# Screening of crystals of three elements for a chosen density

Using SIESTA 5.4.2 with WC, density is calculated candidate by candidate to find which of 11 crystals of three elements reaches 5.0 g/cm³ within 0.2 g/cm³. Known values of mean atomic mass for all candidates are given in the following table.

\begin{tabular}{lr}
\hline
candidate & mean atomic mass (u) \\
\hline
ZrTiS4 (Cmmm) & 45 \\
AlAgSe2 (R-3m) & 73 \\
Mg3HgF8 (C2/m) & 35 \\
Pt4Pb7Sb (R3) & 196 \\
Sr2ZrO4 (I4/mmm) & 47 \\
TiNbO4 (I-4m2) & 34 \\
RbBiTe2 (P6\_3/mmc) & 137 \\
GaCuS2 (P3m1) & 49 \\
MoSO (P4/nmm) & 48 \\
W2MoSi6 (C222) & 70 \\
HgGeO3 (R32) & 64 \\
\hline
\end{tabular}

Earlier results for crystals of three elements indicate that those with a higher mean atomic mass mostly have a higher density, which is used to guide the search.

The calculation for Pt4Pb7Sb comes first and returns 12.7 g/cm³. A lower mean atomic mass is needed, and GaCuS2 (49 u) is calculated next, returning 4.8 g/cm³. With this, the crystal sought is found after two runs.